Aim of this experiment: find, among 11 crystals that contain lead, one with a formation energy of -2.7481 eV/atom (tolerance 0.1000 eV/atom). Method: r2SCAN in VASP, one candidate after the other.

Previous calculations provide the mean nearest-neighbour distance of all candidates, and we summarise them in the table that follows.

```json
[
  {"candidate": "SrNb2PbO6 (P4/mmm)", "mean nearest-neighbour distance (Å)": 2.185},
  {"candidate": "HgPb5Se2S4 (P-6m2)", "mean nearest-neighbour distance (Å)": 2.843},
  {"candidate": "PbS (P6_3mc)", "mean nearest-neighbour distance (Å)": 2.836},
  {"candidate": "HgPbS2 (P-4m2)", "mean nearest-neighbour distance (Å)": 2.654},
  {"candidate": "Au2Pb (cubic Laves)", "mean nearest-neighbour distance (Å)": 3.008},
  {"candidate": "SrPbF4 (R-3m)", "mean nearest-neighbour distance (Å)": 2.515},
  {"candidate": "HgPb2Te3 (P-3m1)", "mean nearest-neighbour distance (Å)": 3.176},
  {"candidate": "Pb4TeS3 (Pm-3m)", "mean nearest-neighbour distance (Å)": 3.065},
  {"candidate": "HfSi2PbO8 (P3)", "mean nearest-neighbour distance (Å)": 1.678},
  {"candidate": "VPbNO2 (P4/mmm)", "mean nearest-neighbour distance (Å)": 2.089},
  {"candidate": "SnPb3Te4 (C2/m)", "mean nearest-neighbour distance (Å)": 3.223}
]
```

Earlier results for crystals that contain lead show that those with a larger mean nearest-neighbour distance mostly have a higher formation energy. This guides the choice of the next candidate.

We start with HgPb2Te3 and obtain a formation energy of -0.3202 eV/atom. Since we are above the target, we move to a smaller mean nearest-neighbour distance. SrNb2PbO6, at 2.185 Å, gives -2.6837 eV/atom. That meets the target of -2.7481 eV/atom, so the search stops with this crystal.